This entry records a search for the pressure at which Sr2TiO4 (I4/mmm) attains a lattice parameter c of 12.615 Å to within 0.010 Å, using CHGNet 0.3.0 in the chgnet package. For this question the available runs cover 0, 2, 4, 6 and 8 GPa only.

The search begins at 0 GPa, where the result is 12.684 Å.
Given that pressure usually shortens the lattice parameters, a result that is too high calls for a move toward 2 GPa. The run there gives 12.617 Å.
The value is close enough to the target of 12.615 Å, which ends the search after two runs.